Target band gap of PbTiO3 (Amm2): search over biaxial strain in the (001) plane

Sought: the biaxial strain in the (001) plane that gives PbTiO3 (Amm2) a band gap of 2.159 eV, within 0.008 eV. All runs were made with LDA in GPAW 26.7.0. The geometries were taken from an earlier relaxation with PBE. No settings other than -0.75, 0, +0.75 and +1.5 % were considered in the calculations.

The first run, at 0 %, gives 2.106 eV. The value is too low. Since one run does not show which way to go, a second run is made at -0.75 %. It gives 2.078 eV. A linear estimate through the last two results gives about +1.42 %. The closest available setting, +1.5 %, is used next and yields 2.177 eV. The last two runs, joined by a straight line, place the target at about +1.09 %. At +0.75 %, the nearest setting available, 2.139 eV is obtained. Between the neighbouring settings +0.75 % and +1.5 % the result passes through the target 2.159 eV, but neither setting gives a value within the tolerance. A straight line through the two results meets the target at about +1.14 %. The closer setting is +1.5 %, with 2.177 eV.